Setting the density of states near the Fermi level of CuO (P4_2/mmc) by varying the share of O replaced by N

Which share of O replaced by N gives CuO (P4_2/mmc) a density of states near the Fermi level of 0.566 states/eV per atom, within 0.006 states/eV per atom? We address this with LDA calculations in VASP. Calculations are available only at 0, 6.25, 12.5 and 25 %.

We start at 25 %. This gives 0.446 states/eV per atom.

A value that is too low results from the first, extreme setting. Only the settings on one side stay in play. 6.25 % follows and gives 0.534 states/eV per atom.

We are moving in the right direction. The step was too small, so we try 0 %. The result is 0.565 states/eV per atom.

It matches 0.566 states/eV per atom within the tolerance. The search ends after three runs.